### Reaching a target lattice parameter c in ZnSbAsO (P4/nmm) by adjusting the pressure

Which pressure gives ZnSbAsO (P4/nmm) a lattice parameter c of 9.0574 Å, within 0.0200 Å? Calculations with SevenNet-0, carried out in SevenNet, settle this. No settings other than 0, 3, 6 and 12 GPa can be run.

The first setting tried is 0 GPa. It gives 9.3961 Å. So far the value is too high. The relevant fact is that pressure usually shortens the lattice parameters. Accordingly, 6 GPa is tried next. Its result is 9.1839 Å. A straight line through the last two runs reaches the target at about 9.6 GPa. The nearest available setting is 12 GPa, which gives 9.0464 Å. The target of 9.0574 Å is thus met within the tolerance. The search ends after three runs.

Table 1 gathers the runs described in this section. Each row corresponds to one run, in the order performed.

| pressure (GPa) | c (Å) |
|---|---|
| 0 | 9.3961 |
| 6 | 9.1839 |
| 12 | 9.0464 |